Which pressure gives Hf2N (rutile) the wanted volume per atom

The question for Hf2N (rutile) is which pressure gives a volume per atom of 14.734 Å³ within 0.050 Å³. Runs with PBEsol in VASP 6.6.1 settle it. Runs are possible only at 0, 4, 8 and 16 GPa, so the answer is limited to these settings.

The first run, at 0 GPa, gives 15.013 Å³. So far the result is too high. It is known that pressure lowers the volume per atom. This points to 4 GPa as the next setting, which yields 14.740 Å³. With this, the target is met and the search is complete.